Goal: an in-plane stress of −10.581 GPa (within 1.000 GPa) for AlB2PN2 (I-4m2), to be reached by adjusting the biaxial strain in the (001) plane. All runs used PBEsol in VASP. Settings available for the runs: -2.4, -1.2, +1.2 and +2.4 %. Nothing in between could be run.

Run 1 was made at −1.2 % and gave −5.149 GPa. Since the value was too high and more stretching needs more tensile stress, the setting was moved to −2.4 %. That run gave −10.714 GPa. That met the target within the tolerance. The search was closed after two runs.